# Matching a required maximum zone-centre phonon frequency without LO shift within crystals of the CsCl type that contain platinum

Which of 13 crystals of the CsCl type that contain platinum has a maximum zone-centre phonon frequency without LO shift of 99.95 cm⁻¹, to within 5.00 cm⁻¹? Each candidate is calculated in turn with PBEsol in VASP 6.6.1.

The candidates and their volume per atom, taken from earlier calculations, are shown below.

| candidate | volume per atom (Å³) |
|---|---|
| TaPt | 16.55 |
| AlPt | 14.33 |
| CePt | 21.54 |
| HfPt | 17.76 |
| ScPt | 17.36 |
| LiPt | 12.30 |
| TiPt | 15.48 |
| MnPt | 14.56 |
| NiPt | 12.73 |
| FePt | 13.65 |
| ZnPt | 13.98 |
| InPt | 17.45 |
| CoPt | 13.06 |

Among crystals of the CsCl type that contain platinum, a larger volume per atom has mostly gone with a lower maximum zone-centre phonon frequency without LO shift in earlier results. The search uses this to pick the next candidate.

First, ScPt is calculated: 167.80 cm⁻¹. Too high, so HfPt is chosen next for its larger volume per atom of 17.76 Å³. Its result is 107.06 cm⁻¹. Since this lies above the target, the next candidate is CePt, with a larger volume per atom of 21.54 Å³. It gives 100.55 cm⁻¹. This is the crystal being sought, so the search ends here.